## A target work function among films that contain arsenic

The question is which of 11 films that contain arsenic reaches a work function of 4.79 eV, to within 0.05 eV. Each candidate is calculated in turn using PBE in VASP 6.6.1.

The table below lists the mean nearest-neighbour distance of every candidate, taken from earlier calculations.

```
candidate,crystal structure,film,mean nearest-neighbour distance (Å)
BaCo2As2(101),I4/mmm,3.8 Å,2.47
BaPd2As2(100),I4/mmm,9.0 Å,2.66
CoAuAs2(10-10),P-3m1,6.7 Å,2.43
SrCoNiAs2(100),I-4m2,8.1 Å,2.47
In5Bi2As3(001),–,"14 Å, Bi at the surface",2.86
Mn2As(001),P4/nmm,12.6 Å,2.47
Fe2As(100),P4/nmm,9.2 Å,2.42
MoAsP(110),Cmc2_1,12.4 Å,2.38
Ta2AsP(11-20),P-6m2,5.0 Å,2.55
PtAs2(11-20),CdI2 type,3.6 Å,2.47
HfVAs(001),–,"7 Å, As at the surface",2.64
```

The next candidate was chosen using a trend from earlier results for films that contain arsenic: a larger mean nearest-neighbour distance mostly goes with a smaller work function.

We start with In5Bi2As3(001), which gives a work function of 4.42 eV. Since the value is too low, the next candidate is BaPd2As2(100), with a smaller mean nearest-neighbour distance of 2.66 Å. Its result is 3.73 eV. BaPd2As2(100) moves the result away from the target instead of closer, so other factors besides the mean nearest-neighbour distance matter. The search goes on. Since the value is too low, the next candidate is CoAuAs2(10-10), with a smaller mean nearest-neighbour distance of 2.43 Å. Its result is 4.78 eV. This crystal meets the target within the tolerance, which ended the search after three runs.